The biaxial strain in the (001) plane at which TiSnPb2O6 (Fm-3m) reaches the wanted minimum direct gap

To find the biaxial strain in the (001) plane that gives TiSnPb2O6 (Fm-3m) a minimum direct gap of 2.48 eV (within 0.01 eV), I ran the unnamed code with PBEsol+U at several settings. Keep in mind that the settings are limited to -2.25, -1.5, -0.75 and 0 %.

I started at −2.25 %. That gave 2.42 eV. The first run used a setting at one end of the range, and its value was too low. So only settings on one side are left. Next I tried −0.75 %. It gives 2.53 eV. From the last two runs, a linear estimate gives roughly −1.43 %. So I ran −1.5 %, the nearest setting. That gave 2.48 eV. This lies within the tolerance of the target. The search took three runs.